### Finding the biaxial strain in the (001) plane that gives MnSiCO (Cm) the effective electron mass I want

Which biaxial strain in the (001) plane brings the effective electron mass of MnSiCO (Cm) to 1.250 mₑ, within 0.007 mₑ, can be answered with revTPSS calculations in VASP, and that is what was done here. Before these calculations, all structures had been relaxed with PBE. The choice is restricted to -1.5, -0.75, 0, +0.75 and +1.5 %, since those are the only settings at which runs can be made.

The search begins at +1.5 %, which gives 1.181 mₑ. The first run used the setting at the very end of the range, and its result was too low, so the search continued with the settings on the only side left, beginning with 0 %. It gave 1.251 mₑ. The result is within the tolerance, which ends the search after two runs. Interpolated from the runs, exactly 1.250 mₑ corresponds to around +0.021 %.